Which of 12 films that contain arsenic has an ionisation energy of 5.093 eV, within 0.100 eV? We answer this by calculating the ionisation energy of one candidate after another with PBEsol in the unnamed plane-wave code.

Earlier calculations provide the mean nearest-neighbour distance of each candidate, listed as follows.

| candidate | crystal structure | film | mean nearest-neighbour distance (Å) |
|---|---|---|---|
| SrZnCdAs2(11-20) | P3m1 | 4.3 Å | 2.63 |
| Ga3In3Sb2As4(010) | Cm | 12.8 Å | 2.54 |
| In3AsP2(11-20) | P3m1 | 10.5 Å | 2.54 |
| RhAsTe(001) | P2_13 | 6.2 Å | 2.45 |
| Ba2ZnAsN(010) | P2_1/m | 4.1 Å | 2.17 |
| Al3InBAs5(11-20) | R3m | 7.9 Å | 2.34 |
| ZnInAsTe(11-20) | R3m | 4.3 Å | 2.49 |
| GaIn2As3(11-20) | P3m1 | 6.3 Å | 2.54 |
| Sr2ZnAsP(110) | Cmc2_1 | 12.2 Å | 2.61 |
| Ga4SbAsP2(11-20) | R3m | 10.0 Å | 2.40 |
| Zn2CuAs2O8(001) | P-1 | 6.3 Å | 1.75 |
| Si3As3N(0001) | P6_3/m | 5.7 Å | 2.06 |

Among films that contain arsenic, a larger mean nearest-neighbour distance mostly goes with a lower ionisation energy, according to earlier results. The search uses this trend. The calculation begins with Ga4SbAsP2(11-20) and yields 4.878 eV. To raise the result, we select Al3InBAs5(11-20), with a smaller mean nearest-neighbour distance of 2.34 Å. Its value is 5.135 eV. With a result matching 5.093 eV, this crystal is the one sought, identified after two runs.